How to set the pressure so that MgAl2C2 (P-3m1) reaches a chosen minimum direct gap

We want the pressure at which MgAl2C2 (P-3m1) has a minimum direct gap of 3.01 eV, give or take 0.01 eV. The runs below use PBEsol in the unnamed plane-wave code. For this one, runs can be done at -2, -1, 0, 3, 7, 15, 30 and 75 GPa and nowhere in between.

Starting at −2 GPa, the run gives 2.92 eV. Too low on the first try, and that try was already at one end of the range. So the remaining candidates all lie on one side, and the next run uses −1 GPa, giving 2.94 eV. Drawing a straight line through the last two points puts the target near 2.5 GPa. The closest setting I can use is 3 GPa, and it gives 2.98 eV. A straight line through the last two runs reaches the target at about 6.0 GPa. The nearest available setting is 7 GPa, which gives 3.01 eV. The result is within the tolerance around the target, which ends the search after four runs.